Finding a given change in volume per atom among point defects in crystals that contain selenium

Goal: a change in volume per atom of 1.277 %, within 0.200 %, among 11 point defects in crystals that contain selenium. Method r2SCAN+D3(BJ), program VASP, one crystal per run. Known values of distance to the site's neighbours from previous calculations, per candidate:

```
candidate  crystal structure                      defect  mean distance to neighbours (Å)
PtSnSe2S2               P3m1  Nb-doped, cell of 24 atoms                            2.550
Sb2TeSe2                R-3m  Si-doped, cell of 35 atoms                            2.826
HfSnSeS3                P3m1  As-doped, cell of 24 atoms                            2.640
W3MoSeS7                P3m1                    14.3% Sb                            2.877
Mo2TeSe3                P3m1  In-doped, cell of 24 atoms                            2.802
Ga4Se3S                   Pm  As-doped, cell of 32 atoms                            2.393
In2TeSe               P6_3mc  Si-doped, cell of 32 atoms                            2.429
HfSn4Se10              P-3m1                      25% Bi                            2.839
Pt3Se5S                   Cm  Sb-doped, cell of 27 atoms                            2.648
NbSe2                  P-6m2  Br-doped, cell of 36 atoms                            2.681
ZrHfSe2S2              P-3m1  Bi-doped, cell of 24 atoms                            2.713
```

Among point defects in crystals that contain selenium, those with a larger distance to the site's neighbours have mostly had a larger change in volume per atom in earlier results, so the search uses distance to the site's neighbours as a guide.

Run 1, Sb-doped Pt3Se5S: change in volume per atom −1.072 %. Below target, so larger distance to the site's neighbours next: W3MoSeS7 with 14.3% Sb, distance to the site's neighbours 2.877 Å, gives 3.328 %. A line through the last two points gives distance to the site's neighbours near 2.770 Å. In-doped Mo2TeSe3, at 2.802 Å, is nearest. Result 2.596 %. From the last two results, linearly, target at distance to the site's neighbours ≈ 2.667 Å. Br-doped NbSe2 comes closest with 2.681 Å and gives 0.680 %. Linear estimate puts the distance to the site's neighbours at about 2.719 Å, so Bi-doped ZrHfSe2S2 (2.713 Å) is next. It gives 1.252 %. This is the crystal sought. Search closed.